**Screening crystals that contain phosphorus for a chosen estimated Vickers hardness**

Goal: among 10 crystals that contain phosphorus, find one whose estimated Vickers hardness is 2.93 GPa within 0.10 GPa. Calculations use MACE-MPA-0 in MACE, one crystal at a time.

Earlier calculations give the bulk modulus of each candidate. They are listed below.

\begin{tabular}{lrr}
\hline
candidate & structure & bulk modulus (GPa) \\
\hline
In2SbP & P3m1 & 50 \\
In3SbAsP & P3m1 & 49 \\
Al5As2P2N & R3m & 91 \\
Ga5P4N & R3m & 82 \\
Ga3InSb3P & Pm & 49 \\
Ga5As2P2N & R3m & 75 \\
Ga2In3AsP4 & R3m & 66 \\
AlIn5As2P4 & P3m1 & 63 \\
In2BAsP2 & Imm2 & 67 \\
B3SbAsP & Imm2 & 155 \\
\hline
\end{tabular}

Earlier results for crystals that contain phosphorus show that a higher bulk modulus mostly goes with a higher estimated Vickers hardness. This guides the choice.

1. First candidate: AlIn5As2P4, with 4.09 GPa.
2. The value is above the target. We move to a lower bulk modulus and try In3SbAsP (49 GPa), which gives 2.85 GPa.

That is the crystal we were after. The search ends.